We look for a crystal among 9 crystals of space group C2/m whose Debye temperature is 300.64 K, to within 10.00 K. Each candidate is calculated separately with MACE-MPA-0, using MACE.

Earlier calculations already give the mean nearest-neighbour distance for every candidate. These values are collected in the following table.

| candidate | mean nearest-neighbour distance (Å) |
|---|---|
| Hf2Ti2VN5 | 2.10 |
| ScTaO4 | 1.95 |
| IrRu3O8 | 1.98 |
| Mg4HfSnO8 | 2.04 |
| Pt4SiGe | 2.47 |
| Al4NiCu | 2.60 |
| CoPt2Rh | 2.70 |
| SrRuO3 | 2.16 |
| CoPd5 | 2.74 |

To guide the choice, we rely on a trend seen in earlier results for crystals of space group C2/m: where the mean nearest-neighbour distance is larger, the Debye temperature is mostly lower.

The first calculation, for Hf2Ti2VN5, gives 567.95 K. The result is above the target. We therefore choose a candidate with a larger mean nearest-neighbour distance, namely CoPd5 (2.74 Å), and obtain 306.20 K. This crystal is therefore the one we were looking for, and the search ends after two runs.